This search looked for a crystal among 11 crystals that contain carbon whose transverse speed of sound came to 5.37 km/s within 0.20 km/s, calculating each candidate in turn with WC in SIESTA.

Values of the mean nearest-neighbour distance, taken from earlier calculations, were available for all candidates and are listed below.

| candidate | mean nearest-neighbour distance (Å) |
|---|---|
| SiC (zinc blende) | 1.90 |
| NbC (rock salt) | 2.23 |
| TiC (rock salt) | 2.15 |
| Hf2CN (P4/mmm) | 2.28 |
| ZrTaC2 (P4/mmm) | 2.27 |
| Si7C (P-43m) | 2.13 |
| HfC (rock salt) | 2.31 |
| CaAl2C2 (P2/m) | 2.09 |
| ZrC (rock salt) | 2.34 |
| SiC7 (P-43m) | 1.64 |
| SiC (wurtzite) | 1.89 |

The choice of candidates followed earlier results for crystals that contain carbon, in which a larger mean nearest-neighbour distance mostly came with a lower transverse speed of sound. ZrC was calculated first and gave 5.06 km/s. The value lay below the target. HfC, with a smaller mean nearest-neighbour distance of 2.31 Å, was calculated next and gave 3.87 km/s. HfC did not follow the expected trend. Its result lay further from the target, showing that more than the mean nearest-neighbour distance mattered, and the search continued from there. A result that low called for a smaller mean nearest-neighbour distance. The next candidate, Si7C, with a mean nearest-neighbour distance of 2.13 Å, gave 5.31 km/s. This crystal met the tolerance, and the search stopped after three runs.